Finding the right biaxial strain in the (001) plane for a chosen volume per atom in Fe2Co2Ni7Pt (Pmm2)

Calculations with PBE, run in VASP, are used to find the biaxial strain in the (001) plane that brings the volume per atom of Fe2Co2Ni7Pt (Pmm2) to 11.58 Å³, allowing 0.02 Å³ either way. Any answer has to come from a short list, since runs are available at 0, +1.5, +3 and +4.5 % and nowhere in between.

The first run, at 0 %, gives 11.46 Å³. Because stretching a crystal usually gives it more volume, a value that is too low points towards +1.5 %. Running that setting yields 11.59 Å³. That lies within the tolerance, and no further runs are needed. An interpolation between the runs places the exact value of 11.58 Å³ at about +1.38 %.